On the dependence of the electron affinity of Al2GaIn3Te2Se4 (single layer) on strain along a shortest lattice vector under uniaxial stress

Calculations with PBE0@PBE, run in GPAW, are used to locate the strain along a shortest lattice vector under uniaxial stress at which the electron affinity of Al2GaIn3Te2Se4 (single layer) comes to 3.401 eV, with a tolerance of 0.010 eV. Before these calculations, all structures were relaxed with PBEsol. Calculations are available at 0, +0.75, +1.5 and +3 % and at no other settings.

Starting at 0 % gives a value of 3.345 eV. Since the first run sat at a limit of the range and undershot, the remaining candidates all lie on one side. Of these, +1.5 % comes next, with a result of 3.446 eV.

Drawing a straight line through the two latest points, one expects the target at roughly +0.83 %. At +0.75 %, the nearest setting available, the calculation gives 3.396 eV. Since this falls within the tolerance, the search is complete.